Task: find which of 11 crystals of space group P4/mmm has a Young's modulus of 218.1 GPa, within 9.0 GPa. The Young's modulus is calculated for one candidate at a time with PBEsol in the unnamed code. The mean nearest-neighbour distance of every candidate is known from earlier calculations and is listed below.

```json
[
  {"candidate": "TiFePb2O6", "mean nearest-neighbour distance (Å)": 2.065},
  {"candidate": "TaNbRu2", "mean nearest-neighbour distance (Å)": 2.697},
  {"candidate": "Ba2ZrSnO6", "mean nearest-neighbour distance (Å)": 2.237},
  {"candidate": "Ti5Ni3", "mean nearest-neighbour distance (Å)": 2.579},
  {"candidate": "NbCrC2", "mean nearest-neighbour distance (Å)": 2.138},
  {"candidate": "Ta3W", "mean nearest-neighbour distance (Å)": 2.808},
  {"candidate": "Ta5W4Mo", "mean nearest-neighbour distance (Å)": 2.773},
  {"candidate": "VCrCN", "mean nearest-neighbour distance (Å)": 2.025},
  {"candidate": "TaAl2Cu", "mean nearest-neighbour distance (Å)": 2.723},
  {"candidate": "Ba2ScNbO6", "mean nearest-neighbour distance (Å)": 2.161},
  {"candidate": "Ti5Ru3", "mean nearest-neighbour distance (Å)": 2.625}
]
```

In earlier results on crystals of space group P4/mmm, mean nearest-neighbour distances and Young's moduli mostly move in opposite directions, a larger mean nearest-neighbour distance going with a lower Young's modulus. The search relies on this.

TiFePb2O6 comes first and gives 231.8 GPa.

To lower the result, NbCrC2 is tried, with a larger mean nearest-neighbour distance of 2.138 Å. It gives 443.4 GPa.

NbCrC2 runs against the heuristic: its result lies further from the target. Other factors than mean nearest-neighbour distance matter, so the search continues. To lower the result, Ta3W is tried, with a larger mean nearest-neighbour distance of 2.808 Å. It gives 199.3 GPa.

Linear estimate: mean nearest-neighbour distance of about 2.756 Å. Nearest remaining candidate: Ta5W4Mo (2.773 Å), giving 222.0 GPa.

The crystal therefore meets the target 218.1 GPa, which completes the search.